### Finding the biaxial strain in the (0001) plane that gives ScGa2InO6 (P-3m1) a set volume per atom

The task is to set the biaxial strain in the (0001) plane so that the volume per atom of ScGa2InO6 (P-3m1) is 11.013 Å³, give or take 0.020 Å³. We use PET-MAD-S 1.6 calculations in UPET 0.3.1. Only the following settings are possible for the runs: -2, -1, 0, +1 and +2 %.

We begin with a run at 0 %. It gives 11.251 Å³. It is known that stretching a crystal usually gives it more volume. The current value is too high, so the next setting was −1 %. This run gave 11.131 Å³.

Fitting a straight line to the last two runs, we expect the target at about −2.0 %. We run at −2 %, as close as we can get. The result is 11.008 Å³. This result is within the tolerance. The search took three runs in total.